Searching films that contain hafnium for a given density of states near the Fermi level

The task is to find, among 11 films that contain hafnium, a crystal whose density of states near the Fermi level is 0.48 states/eV per atom to within 0.05 states/eV per atom. I run PBEsol calculations in GPAW for one candidate after another.

For each candidate, the mean nearest-neighbour distance is known from earlier calculations and is given here.

| candidate | crystal structure | film | mean nearest-neighbour distance (Å) |
|---|---|---|---|
| HfCu(110) | CsCl type | 9.0 Å | 2.6481 |
| Hf4CuAg(100) | C2/m | 5.7 Å | 2.7752 |
| Hf2NbC3(001) | – | 14 Å, Nb at the surface | 2.1939 |
| Hf4CdAu(110) | – | 9 Å, Cd at the surface | 2.8705 |
| Hf2TiC3(001) | – | 14 Å, Ti at the surface | 2.2041 |
| Hf3TiN2(010) | Amm2 | 15.0 Å | 2.1493 |
| HfGe2(010) | Cmcm | 22.1 Å | 2.6863 |
| Hf2Ag(001) | I4/mmm | 17.7 Å | 2.9555 |
| HfTi2(11-20) | P-6m2 | 11.6 Å | 2.7330 |
| HfSi(010) | Pnma | 7.5 Å | 2.5277 |
| Zr2Hf3C5(010) | Immm | 6.9 Å | 2.2663 |

Earlier results for films that contain hafnium show that those with a larger mean nearest-neighbour distance mostly have a higher density of states near the Fermi level. I use this to guide my choice.

First I calculate Hf2TiC3(001), which gives 0.12 states/eV per atom. The value falls short of the target, so I move to Zr2Hf3C5(010), whose mean nearest-neighbour distance of 2.2663 Å is larger. The calculation gives 0.16 states/eV per atom. A linear estimate based on the last two results points to a mean nearest-neighbour distance of about 2.7639 Å. With 2.7752 Å, Hf4CuAg(100) is the closest candidate left. It gives 2.40 states/eV per atom. To bring the value down, I go to a crystal with a smaller mean nearest-neighbour distance: HfSi(010) (2.5277 Å). It gives 0.49 states/eV per atom. So this is the crystal the search was after, and I stop here.